This section looks for the pressure that brings the shear modulus of SiO2 (rutile) to 212.80 GPa within 0.50 GPa. Each run is a PBEsol calculation in Quantum ESPRESSO. The settings we are able to run are 0, 2, 4 and 8 GPa, and no others.

The first setting is 4 GPa, which gives 215.43 GPa. Too high so far. To see which way the value moves, we try 8 GPa and get 220.07 GPa. Fitting a straight line to the last two points gives about 1.7 GPa. The closest setting we can use is 2 GPa, with a result of 212.70 GPa. The run at 2 GPa gives 212.70 GPa, which is within tolerance. The search took three runs.